**A search among crystals of space group P3m1 for a given minimum optical phonon frequency**

Calculations with PET-MAD-S 1.6+D3(BJ) in UPET are made one candidate at a time to find which of 17 crystals of space group P3m1 has a minimum optical phonon frequency of 129 cm⁻¹, within 5 cm⁻¹. For each candidate, the mean nearest-neighbour distance from previous calculations is given in the table below.

| candidate | mean nearest-neighbour distance (Å) |
|---|---|
| Zn3BeS4 | 2.2347 |
| CdHgSeS | 2.5698 |
| HfSnSe3S | 2.6442 |
| Ga3SbAsP | 2.4281 |
| AlBP2 | 2.0772 |
| GeSnSe3S | 2.5931 |
| Ga8As7P | 2.4233 |
| GaInS2 | 2.4319 |
| SrGaSiH | 2.0941 |
| MgCdHgS3 | 2.4918 |
| In2CS | 2.2679 |
| HfPI | 2.6772 |
| Sn4Se3S5 | 2.6200 |
| TiSn2Se2S4 | 2.5534 |
| AlBPN | 1.7742 |
| SiGe2Sn | 2.4709 |
| Hf2Se3S | 2.6229 |

In earlier results for crystals of space group P3m1, the minimum optical phonon frequency is mostly lower when the mean nearest-neighbour distance is larger. This relation is used to select the next candidate. For AlBP2, the first candidate, the minimum optical phonon frequency comes out as 138 cm⁻¹. With the result too high, the search turns to a larger mean nearest-neighbour distance. SrGaSiH, with 2.0941 Å, gives 132 cm⁻¹. This matches the target within the tolerance, so this crystal is the one sought.